It is to be determined at which pressure the volume per atom of SrSnO3 (cubic perovskite) reaches 12.877 Å³, within 0.050 Å³. This is answered by calculations with rigid-ion Morse in LAMMPS. Calculations can be performed only at 0, 4, 8 and 16 GPa.

Starting at 4 GPa, the first result is 13.140 Å³. So far the result is too high. It is known that pressure lowers the volume per atom. The search is therefore moved to 16 GPa, and 12.376 Å³ is obtained. A straight line through the last two runs reaches the target at about 8.1 GPa. The nearest available setting, 8 GPa, is used next and gives 12.856 Å³. With this result inside the tolerance, the search is complete after three runs.